## TiO2 (Fd-3m): setting the volume per atom through the choice of biaxial strain in the (110) plane

The aim was a volume per atom of 23.954 Å³ for TiO2 (Fd-3m), to within 0.020 Å³, by adjusting the biaxial strain in the (110) plane. The calculations used PET-OMAD-S in UPET 0.3.1. Calculations can only be run at the following settings: -2.25, -1.5, -0.75 and 0 %.

At 0 %, the calculation gives 24.086 Å³.

At this point the result is too high. It is known that stretching a crystal usually gives it more volume, so the search moves to -0.75 %. This gives 23.962 Å³. That is close enough to the target of 23.954 Å³, and the search concludes after two runs.